Goal: find the pressure at which GeSn (zinc blende) has a change in volume per atom of -4.7 %, give or take 0.3 %. Method: r2SCAN in the unnamed code. Calculations were possible at 1.5, 3, 4.5 and 6 GPa, and at no other settings.

First run at 4.5 GPa: -6.8 %. That's too low, and one run doesn't show which way to go, so the next is at 1.5 GPa. It gives -2.5 %. The last two runs, joined by a straight line, hit the target at roughly 3.0 GPa. 3 GPa is the nearest setting I can use, and it gives -4.8 %. Done. At 3 GPa the result is -4.8 %, within range of -4.7 %, after three runs.